**Search among crystals of space group P-6m2 for a target bulk modulus**

This section describes how I searched 10 crystals of space group P-6m2 for a bulk modulus of 95 GPa (within 10 GPa), computing the bulk modulus for each candidate in turn with MACE-MPA-0 in MACE 0.3.16. For reference, the candidates and their volume per atom, known from earlier calculations, are:

```
candidate  volume per atom (Å³)
ScTaGeO                   14.37
TaMoN2                    10.52
TiCo4W                    12.27
Ni4Te3Se                  17.98
NiPtIr6                   14.28
TaCo4Mo                   12.49
TaNb5N6                   10.86
GaInBi2S6                 25.24
VRuN2                      9.20
Y2Te2S                    34.84
```

To choose among the candidates, I relied on earlier results for crystals of space group P-6m2: in these, the bulk modulus is mostly lower where the volume per atom is larger.

For the first candidate, TaCo4Mo, the calculation gives 219 GPa. Since the result exceeds the target, the next candidate has a larger volume per atom. I took Ni4Te3Se (17.98 Å³) and obtained 99 GPa. That is within the tolerance of the target, and I stopped the search at this crystal.